Goal: find the uniaxial strain along x that brings the shortest interatomic distance of ZnO (wurtzite) to 1.955 Å within 0.001 Å, using LDA calculations in the unnamed code. Runs are available only at 0, +0.6, +1.2, +1.8, +2.4 and +3 %.

A first calculation at 0 % yields 1.944 Å. It is known that stretching a crystal usually moves its atoms apart. The value I have is too low, so I stepped to +0.6 % on the appropriate side and obtained 1.948 Å.

A linear estimate from the last two points puts the target near +1.65 %. I ran the closest setting, +1.8 %, and got 1.956 Å. This value is acceptable, and I stopped the search.